**A chosen minimum direct gap for BaTiO3 (cubic perovskite), reached by varying the biaxial strain in the (001) plane**

At which biaxial strain in the (001) plane does the minimum direct gap of BaTiO3 (cubic perovskite) reach 1.773 eV, within 0.007 eV? Calculations with PBE in VASP should answer this. The choice is limited to 0, +1, +2 and +3 %. Settings in between can't be run.

A first run at 0 % comes out at 1.866 eV.

Too high on the first run, at the edge of the range. Only one direction is left to search. With +2 %, the result is 1.774 eV. That is within the tolerance, so the search stops here.